**Finding the share of Ti replaced by Co that gives Ti (hcp) a chosen volume per atom**

The question is which share of Ti replaced by Co brings the volume per atom of Ti (hcp) to 16.605 Å³, within 0.300 Å³. Runs with PET-OMat-S in UPET 0.3.1 are used to find it. Each calculation must use one of the settings 0, 16.7, 50, 83.3 and 100 %. Settings outside this list are not available.

The first run, at 83.3 %, gives 11.391 Å³. The result lies below the target. To find the direction, a second run follows at 16.7 %, giving 16.064 Å³. A larger step in the same direction is needed. The run at 0 % gives 17.332 Å³. The target of 16.605 Å³ is not reached within the tolerance by any available setting. It lies between the results for 0 % and 16.7 %, which are neighbours in the range. The result for 16.7 % is nearer, at 16.064 Å³. A linear estimate puts the target at about 10 %.

For reference, the following table gathers the runs in their original order.

\begin{tabular}{lr}
\hline
share replaced (\%) & volume per atom (Å³) \\
\hline
83.3 & 11.391 \\
16.7 & 16.064 \\
0 & 17.332 \\
\hline
\end{tabular}